To find a crystal with a minimum direct gap of 3.05 eV, within 0.09 eV, among 10 crystals that contain tantalum, the candidates are calculated successively with vdW-DF-cx in SIESTA. Previous calculations supply the following values of the mean nearest-neighbour distance for the candidates.

```
candidate   structure  mean nearest-neighbour distance (Å)
LiTaS3            R3c                                2.367
NaTaS3            R3c                                2.402
K3TaO8          I-42m                                1.858
Li5TaO5          C2/m                                1.996
TaPb2BiO6         R-3                                2.147
Ca2ScTaO6      P4/mmm                                2.104
TaSn2BiO6         R-3                                2.128
Ca2TaInO6      P4/mmm                                2.126
NaLiTaNbO6         R3                                1.981
TaNbO5           Cmcm                                1.908
```

In earlier results for crystals that contain tantalum, the mean nearest-neighbour distance and the minimum direct gap mostly move in opposite directions, those with a larger mean nearest-neighbour distance having a smaller minimum direct gap. This serves as a guide to the choice. The first calculation, for TaPb2BiO6, gives a minimum direct gap of 1.95 eV. The result lies below the target. A candidate with a smaller mean nearest-neighbour distance is therefore selected, namely NaLiTaNbO6, at 1.981 Å, and its calculation yields 3.06 eV. This crystal thus satisfies the criterion, and the search ends here.